We searched 11 crystals of space group P4/mmm that contain palladium for one with a Fermi velocity of 2.8 ×10⁵ m/s, within 0.2 ×10⁵ m/s, computing the Fermi velocity of each candidate in turn with PBEsol in VASP. The mean nearest-neighbour distance of every candidate is available from earlier calculations and is collected here.

```
candidate  mean nearest-neighbour distance (Å)
CdPdO2                                    2.14
Co2NiPd                                   2.48
TiZnPd2                                   2.68
AgPd2Sn                                   2.81
SrPdO2                                    2.17
In2Pd                                     2.81
Mn2CoPd                                   2.52
AuPd2Sn                                   2.83
TiZn2Pd                                   2.63
PdRu                                      2.67
AlCuPd2                                   2.62
```

Among crystals of space group P4/mmm that contain palladium, a larger mean nearest-neighbour distance has mostly gone with a higher Fermi velocity in earlier results, and this guides which candidate to try. For PdRu, the first candidate, the Fermi velocity is 4.1 ×10⁵ m/s. The result exceeds the target, so the next choice was Mn2CoPd, with its smaller mean nearest-neighbour distance of 2.52 Å. It gives 3.3 ×10⁵ m/s. Joining the last two results by a straight line suggests a mean nearest-neighbour distance of roughly 2.43 Å. The closest remaining candidate is Co2NiPd, at 2.48 Å, which yields 2.8 ×10⁵ m/s. With this the target of 2.8 ×10⁵ m/s is met within the tolerance, and this crystal is the answer.